### Which biaxial strain in the (10-10) plane brings the density of Ni3Au3Sn2 (R-3m) to a set value

At which biaxial strain in the (10-10) plane does Ni3Au3Sn2 (R-3m) have a density of 12.786 g/cm³, within 0.010 g/cm³? To find out, we run r2SCAN calculations in the unnamed plane-wave code at several settings. Here the available settings are 0, +1, +2 and +3 %, and results exist for no others.

We begin at +3 % and obtain 12.595 g/cm³. As the value we have is too low, we use the fact that stretching a crystal usually lowers its density to decide where to go next. This points to +2 %, for which the calculation gives 12.699 g/cm³.

Taking the last two runs as points on a straight line puts the target at roughly +1.2 %. Running at +1 %, as near to that as the settings allow, gives 12.785 g/cm³. This is within the tolerance, so the search ends here after three runs.